The study seeks the pressure at which SrSn2PbO6 (P-6m2) has a density of 7.1 g/cm³, within 0.1 g/cm³. We run PBEsol in CP2K 2026.2 to find it. Runs are available at 0, 1.5, 3 and 6 GPa and at no other setting.

At 0 GPa, the first calculation yields 6.7 g/cm³.

It is known that pressure raises the density. As the present result is too low, the search continues with 1.5 GPa and finds 6.8 g/cm³.

The last two runs define a straight line that hits the target at about 6.0 GPa. We calculate at the nearest available setting, 6 GPa, which gives 7.2 g/cm³.

This is within the tolerance, so the search ends.

The next table gives each run from the description above in its original order.

| pressure (GPa) | density (g/cm³) |
|---|---|
| 0 | 6.7 |
| 1.5 | 6.8 |
| 6 | 7.2 |